Target: a maximum zone-centre phonon frequency without LO shift of 305 cm⁻¹ (within 10 cm⁻¹) among 12 crystals of four elements. Candidates are calculated one at a time with PET-MAD-S 1.6 using UPET. The table lists the mean nearest-neighbour distance of every candidate, taken from earlier calculations.

```
candidate           mean nearest-neighbour distance (Å)
MgCd2HgSe4 (Cm)                                  2.6170
La2Pd3IrSi4 (P4mm)                               2.6057
Mg5TeSe2S2 (I4mm)                                2.6017
TiTaMoSi6 (P2)                                   2.5335
Al2Ga4SbAs5 (Pm)                                 2.4686
AlBSbN (P3m1)                                    1.9867
Li2WGeSe6 (R3)                                   2.4681
HfBeAg2S4 (I-42m)                                2.2722
PdPtSiGe (Pmc2_1)                                2.4663
HfTi2CN2 (I4/mmm)                                2.1280
ZrHfTa2Si4 (Pmmm)                                2.6095
LiAgGeS3 (P2_1)                                  2.2852
```

In earlier results for crystals of four elements, those whose mean nearest-neighbour distance is larger mostly have a lower maximum zone-centre phonon frequency without LO shift. The selection follows this rule, restricted to crystals of four elements. Starting with Mg5TeSe2S2, the calculated maximum zone-centre phonon frequency without LO shift is 357 cm⁻¹. The next candidate, MgCd2HgSe4, has a larger mean nearest-neighbour distance of 2.6170 Å and gives 285 cm⁻¹. Below target, so a smaller mean nearest-neighbour distance is needed. La2Pd3IrSi4, at 2.6057 Å, gives 304 cm⁻¹. This matches the target of 305 cm⁻¹ within the tolerance, so the crystal is the one looked for.